### Search over strain along [110] under uniaxial stress for a chosen transverse strain of Ti2Ga2GeSn (P4mm)

The transverse strain of Ti2Ga2GeSn (P4mm) depends on the strain along [110] under uniaxial stress, and SevenNet-l3i5 runs in SevenNet 0.13.0 are used to find where it reaches 0.230 %, within 0.020 %. The workflow accepts -1, -0.5, +0.5 and +1 % as settings and no others.

The search starts at +1 %, where the result is −0.222 %. The current value is too low. Since a crystal that is stretched in one direction usually shrinks across it, the next run uses −0.5 %, which gives 0.115 %.

Drawing a straight line through the last two results puts the target near −1.01 %. The next run uses −1 % and gives 0.232 %. The target of 0.230 % is met within the tolerance after three runs.